We want the band gap of PbO2 (rutile) to be 1.04 eV, within 0.08 eV. The question is which thickness of a film with (001) faces gives this. Calculations with HSE06 in VASP 6.6.1 answer it. All structures were first relaxed. This was done with r2SCAN. The runs can be done at 3.4, 5.1, 6.8 and 8.5 Å. No other settings are possible.

The first setting is 3.4 Å. The value there is 2.55 eV. Step 2. The value from the first run is too high. That run used an end setting, so all remaining settings lie on one side of it. We take 6.8 Å next. The result is 1.27 eV. Right direction, not far enough. Next is 8.5 Å, which gives 1.00 eV. This meets the target of 1.04 eV within the tolerance. The search took three runs.

The next table sums up every run described above. The order is the order of the runs.

| thickness (Å) | band gap (eV) |
|---|---|
| 3.4 | 2.55 |
| 6.8 | 1.27 |
| 8.5 | 1.00 |